## Finding the biaxial strain in the (110) plane at which KLi2BN2 (I4/mmm) reaches a given band gap

The question was which biaxial strain in the (110) plane gave KLi2BN2 (I4/mmm) a band gap of 4.761 eV, within 0.009 eV. It was answered with calculations using HSE06@PBE in GPAW 26.7.0. Structural relaxation had been done earlier with LDA, and those structures were used as input. The workflow allowed runs at 0, +0.5, +1 and +1.5 % and at no other settings.

The search began at +1 %, which gave 4.743 eV. The value was below the target. Since one run gave no direction, a second run followed at 0 %, giving 4.830 eV.

Since the target fell between the values at 0 % and +1 %, +0.5 % was chosen next. It gave 4.787 eV. No available setting met the tolerance. Settings +0.5 % and +1 % were neighbours whose results bracketed the target of 4.761 eV, yet both fell outside the tolerance. The closest result, 4.743 eV, came from +1 %. Linear interpolation between them placed the target at about +0.80 %.